Here we have 14 films that contain aluminium, and we want the one whose electron affinity is 4.4 eV, give or take 0.1 eV. The electron affinity of each candidate gets calculated with PBE in CP2K 2026.2, one after the other. Before any of these calculations, the crystal structures had been relaxed with PBEsol, which is another method. Earlier calculations have the band gap for all the candidates, listed below.

```
candidate          crystal structure                    film  band gap (eV)
ScAlN2(10-10)                   R-3m                   3.5 Å          1.656
Al2In3P5(100)                  I-4m2                   6.1 Å          0.388
AlGaInN3(010)                     Cm                   9.7 Å          1.228
AlIn2SbP2(100)                  Imm2                  10.5 Å          0.701
LiAlO2(001)                 P4_12_12                   7.8 Å          3.782
AlBN2(010)                        Cm                   6.7 Å          2.087
AlGaO3(001)                     C2/m                  22.2 Å          1.956
InAlSb2(11-20)                   R3m                   4.5 Å          1.251
ScAlTeC(11-20)                   R3m                   3.8 Å          1.429
NbAlO4(100)                     C2/m                   5.8 Å          3.616
Al2SbP(11-20)                   P3m1                   4.1 Å          1.705
SrCaAl4Si4(11-20)                  –  8 Å, Sr at the surface          0.355
Al3InAs4(010)                     Cm                   8.2 Å          1.185
AlAuS3(010)                       Cc                  11.3 Å          0.692
```

So for films that contain aluminium, earlier results say the band gap and the electron affinity mostly move in opposite directions. A larger band gap tends to mean a smaller electron affinity, and we pick on that basis.

Our first calculation is for Al3InAs4(010), which comes to 4.0 eV. The result lies below the target. The next candidate therefore has a smaller band gap, namely AlAuS3(010) at 0.692 eV, and gives 5.4 eV. The value is too high. A crystal with a larger band gap is taken next, AlIn2SbP2(100) (0.701 eV), and gives 4.2 eV. Between 0.692 eV and 0.701 eV: that's the band gap the wanted crystal should have, judging by the results and the rule we followed. Unfortunately, none of the untried candidates has a band gap in that interval, so there's nothing left to pick. Of the three runs we made, the one that got nearest was for AlIn2SbP2(100), at 4.2 eV.